### Finding the pressure that gives Cu2IN (I-4m2) a chosen density

For Cu2IN (I-4m2), the question is at which pressure the density reaches 6.03 g/cm³, within 0.02 g/cm³. Calculations with PET-OMAD-S in UPET 0.3.1 answer it one run at a time. The calculations can only be carried out at a fixed set of settings, namely 0, 2, 4, 6 and 8 GPa.

The search opens at 0 GPa, with a result of 5.76 g/cm³. It is known that pressure raises the density. Because the result obtained so far is too low, the next run uses 2 GPa, and it yields 5.90 g/cm³. Following a straight line through the latest two runs leads to roughly 3.9 GPa. At 4 GPa, the closest setting, the value is 6.03 g/cm³. This is close enough to the target of 6.03 g/cm³, so the search stops after three runs.